### Locating the strain along [010] under uniaxial stress at which HfGe3O8 (Immm) attains a given uniaxial stress

Calculations with PBE in CP2K are used to locate the strain along [010] under uniaxial stress at which the uniaxial stress of HfGe3O8 (Immm) reaches 2.1 GPa to within 0.5 GPa. Runs are limited to -1.5, -0.75, +0.75 and +1.5 %, and no intermediate settings are available.

The initial calculation at +1.5 % yields 4.3 GPa.

Physically, more stretching needs more tensile stress. As the value so far is too high, the next run was made with +0.75 %, which yields 2.2 GPa. The target value is thus reached within the tolerance, and the search ends at this point.